Which biaxial strain in the (001) plane gives Hf3Ta3BC5 (Cm) the mean nearest-neighbour distance we want?

The task is to find the biaxial strain in the (001) plane at which Hf3Ta3BC5 (Cm) has a mean nearest-neighbour distance of 2.258 Å, within 0.002 Å. I use PBEsol in the unnamed code for the calculations. Runs are available at -1.6, -0.8, 0, +0.8 and +1.6 % and at no other setting.

My first run, at 0 %, gives 2.242 Å. The value so far is too low. Since stretching a crystal usually moves its atoms apart, I know which side to search on, and I try +0.8 % next. It gives 2.250 Å. A straight line through the last two runs reaches the target at about +1.60 %. The nearest setting available is +1.6 %, and it gives 2.257 Å. This meets the target of 2.258 Å within the tolerance, and the search stops.